Calculations with r2SCAN in VASP 6.6.1 were performed for one candidate at a time, to identify which of 14 crystals that contain molybdenum has a formation energy of −0.6678 eV/atom within 0.1000 eV/atom. Values of the mean nearest-neighbour distance from earlier calculations are collected below for all candidates.

```
candidate       structure  mean nearest-neighbour distance (Å)
MoP2               Cmc2_1                                2.263
MoSnO5             Pmc2_1                                1.839
AlMo3                Immm                                2.657
W3Mo5N8                Cm                                2.154
Ti2NbMoC4            P2/m                                2.177
Ti5Al10Mo            P4mm                                2.743
TaWMoP3                Cm                                2.461
AlCuMo2S8              P2                                2.335
MoGe2              P6_222                                2.647
HfMoN2                P-6                                2.087
W3MoO12                Cm                                1.786
Sr2TiMoO6           Fm-3m                                2.135
Ba3SrCa2Mo2O12      P-4m2                                2.158
Ti3Mo5N8             Pmm2                                2.145
```

The choice of candidates relied on earlier results for crystals that contain molybdenum, in which the formation energy is mostly higher where the mean nearest-neighbour distance is larger.

1. The calculation for W3MoO12, taken first, yields −2.2562 eV/atom.
2. The value lies below the target. MoP2, whose mean nearest-neighbour distance is larger at 2.263 Å, was calculated next and gives −0.5557 eV/atom.
3. The linear estimate from the last two results is a mean nearest-neighbour distance of about 2.232 Å. The closest remaining candidate is Ti2NbMoC4, with 2.177 Å, and it yields −0.7376 eV/atom.

This crystal is the one sought, and the search ends after three runs.